**A wanted density among crystals that contain silicon**

Which of 13 crystals that contain silicon has a density of 4.67 g/cm³, within 0.10 g/cm³? We calculate the density with PBEsol in VASP, one candidate at a time.

For every candidate, the mean atomic mass is known in advance:

```
candidate          mean atomic mass (u)
Fe4Si3Ge (R3)                      47.5
ZrHf2TiSi4 (Pmm2)                  76.1
Si11Sn (P-4m2)                     35.6
NbNiSi2 (Pmmm)                     51.9
Ti2TaPtSi4 (Pmmm)                  73.0
Ni8Si6GeSn (Amm2)                  51.8
CoPd3Si8 (Pmmm)                    50.2
Mg3Cd5Si4 (P-43m)                  62.3
MnCoSi (Pnma)                      47.3
Pd2SiGe (Pmma)                     78.4
CoPtSi2Ge2 (R-3m)                  75.9
HfTiSi2Ge2 (F222)                  71.3
Zn2SiO4 (I-42d)                    31.8
```

Earlier results on crystals that contain silicon guide the selection. Where the mean atomic mass is higher, the density is mostly higher as well. The search begins with CoPd3Si8, whose density is 5.61 g/cm³. The value is too high. Next comes MnCoSi, with a lower mean atomic mass of 47.3 u, and it gives 6.88 g/cm³. For MnCoSi, the value moves the wrong way. The mean atomic mass alone does not settle the outcome. Since the value is too high, we choose Zn2SiO4, whose mean atomic mass is lower at 31.8 u. Its result is 4.65 g/cm³. This crystal meets the target of 4.67 g/cm³. The search ends after three runs.